For SnO (P4/nmm), which share of Sn replaced by Tl gives a density of states near the Fermi level of 0.11 states/eV per atom? Within 0.01 states/eV per atom is close enough. Calculations with LDA in SIESTA 5.4.2 will tell. Only a fixed set of settings is allowed: 0, 5, 12.5 and 25 %.

A first calculation at 25 % gives 0.18 states/eV per atom. The first setting was the outermost one available. Its value was too high. So the remaining choices all lie on one side. We try 12.5 % next and obtain 0.11 states/eV per atom. That lies within the tolerance. The search is complete after two runs.